Which of 11 crystals of space group P-42m has a maximum zone-centre phonon frequency without LO shift of 472.93 cm⁻¹, within 20.00 cm⁻¹? The maximum zone-centre phonon frequency without LO shift is calculated with GFN1-xTB in tblite 0.8.0 for one candidate at a time.

The table below lists the bulk modulus of every candidate, taken from earlier calculations.

\begin{tabular}{lr}
\hline
candidate & bulk modulus (GPa) \\
\hline
Al4As2PN & 72.6 \\
Si14GeSn & 82.7 \\
Sc2Ga5InN8 & 97.4 \\
ScIn6BN8 & 98.0 \\
Ga4SbAs2P & 59.4 \\
Al4SbAsP2 & 60.7 \\
Si6SnPb & 72.5 \\
YGa6InN8 & 95.1 \\
Ga4SbAsP2 & 63.4 \\
GeSnC14 & 370.7 \\
ScGa6InN8 & 101.0 \\
\hline
\end{tabular}

Earlier results for crystals of space group P-42m show that those with a higher bulk modulus mostly have a higher maximum zone-centre phonon frequency without LO shift. This guides the choice of candidates. Candidate 1, Sc2Ga5InN8: maximum zone-centre phonon frequency without LO shift 578.20 cm⁻¹. Above target. Ga4SbAsP2, whose bulk modulus is lower at 63.4 GPa, gives 287.22 cm⁻¹. Linear estimate: target at bulk modulus ≈ 85.1 GPa. The closest remaining candidate, Si14GeSn at 82.7 GPa, gives 462.24 cm⁻¹. This meets the target. Result: Si14GeSn, 462.24 cm⁻¹, after three runs.